Among 9 crystals with the rock-salt structure, we look for an elastic constant C12 of 94.40 GPa, with a tolerance of 5.00 GPa. The elastic constant C12 is calculated with r2SCAN in VASP 6.6.1, one crystal after another. Earlier calculations give the mean nearest-neighbour distance for every candidate, as listed here.

| candidate | mean nearest-neighbour distance (Å) |
|---|---|
| ThN | 2.585 |
| SrO | 2.585 |
| TaC | 2.234 |
| ThTe | 3.160 |
| YN | 2.448 |
| KH | 2.830 |
| TaN | 2.202 |
| InSb | 3.043 |
| SiGe | 2.601 |

For crystals with the rock-salt structure, earlier results suggest that as the mean nearest-neighbour distance rises, the elastic constant C12 tends to fall. That helps in choosing which candidate to try. Our first choice is KH, with a result of 5.79 GPa. That falls short. A crystal with a smaller mean nearest-neighbour distance is next, namely TaN at 2.202 Å, giving 157.13 GPa. A straight line through the last two results puts the target at a mean nearest-neighbour distance of about 2.462 Å. Of the crystals left, YN comes nearest, at 2.448 Å, and gives 87.25 GPa. Since the value is too low, we move to TaC, which has a smaller mean nearest-neighbour distance (2.234 Å). The result is 140.66 GPa. To sum up the search: to reach 94.40 GPa, the wanted crystal would need a mean nearest-neighbour distance somewhere between 2.234 Å and 2.448 Å. This follows from the rule we used and from the results we already have. Among the candidates not yet tried, none has a mean nearest-neighbour distance in that range, so we end the search here. The best we reached was 87.25 GPa, for YN.